Out of 14 crystals of space group Cm, which one has a minimum direct gap of 3.719 eV within 0.100 eV? Candidates are calculated one at a time with r2SCAN+D3(BJ) in VASP to answer this. The candidates and their mean nearest-neighbour distances, as obtained in earlier calculations, are as follows:

```
candidate    mean nearest-neighbour distance (Å)
Zr4TeSe4S3                                 2.632
BiSbTe3                                    3.045
Bi4TeSe5                                   2.912
W3TeSe2S3                                  2.472
Ga2SeS                                     2.383
GaSb3Te2Se4                                2.729
Mo2TeS3                                    2.446
Sn2Se3S                                    2.649
Mo2TeSe2S                                  2.520
Al2SeS                                     2.353
AlGaB2N4                                   1.664
Ga6Te2Se3S                                 2.450
Zr2HfSnSe8                                 2.670
In2SeS                                     2.591
```

The choice of candidates is guided by earlier results for crystals of space group Cm, in which a larger mean nearest-neighbour distance has mostly gone together with a smaller minimum direct gap.

1. For the first candidate, Mo2TeSe2S, the calculated minimum direct gap is 0.793 eV.
2. The result is too low, so a crystal whose mean nearest-neighbour distance is smaller comes next. That is AlGaB2N4 (1.664 Å), which gives 4.517 eV.
3. Being too high, this calls for a candidate with a mean nearest-neighbour distance that is larger. Ga2SeS, at 2.383 Å, gives 2.143 eV.
4. As the result lies below the target, the search continues with Al2SeS, where the mean nearest-neighbour distance is smaller at 2.353 Å, and obtains 2.716 eV.

Going by the results so far and the rule that guided the search, the crystal we want should have a mean nearest-neighbour distance somewhere between 1.664 Å and 2.353 Å, but none of the candidates still untried falls in that range. The closest result came from AlGaB2N4, at 4.517 eV, so this is where the search ends after four runs.